We determine, with PBE+D3(BJ) calculations in VASP 6.6.1, the thickness of a film with (110) faces that brings the minimum direct gap of SnSeS (Imma) to 0.50 eV within 0.03 eV. The geometries were taken from an earlier relaxation with PBE. Calculations are available only at 5.4, 8.1, 10.8 and 13.5 Å.

The search begins at 5.4 Å, with a result of 1.00 eV. Settings on only one side remain after the first run, at an extreme setting, returned a value that is too high. Running 10.8 Å next gives 0.55 eV. This step was in the right direction but too short. Continuing to 13.5 Å gives 0.48 eV. The result lies within the tolerance, so the search stops here.